We looked for the biaxial strain in the (010) plane that brings the in-plane stress of TiSi2 (Fddd) to 11.920 GPa, with a tolerance of 1.000 GPa, using r2SCAN in the unnamed code. The calculations could be done at -3, -1.5, +1.5 and +3 % only.

The first run, at -1.5 %, gives -7.609 GPa.
Our current value is too low. From physics we expect that more stretching needs more tensile stress. Following that, we chose +1.5 %, and it gave 6.488 GPa.
The linear estimate from the last two runs is about +2.7 %. We used +3 %, the nearest available setting, which gives 11.895 GPa.
This is close enough to 11.920 GPa, and we are done after three runs.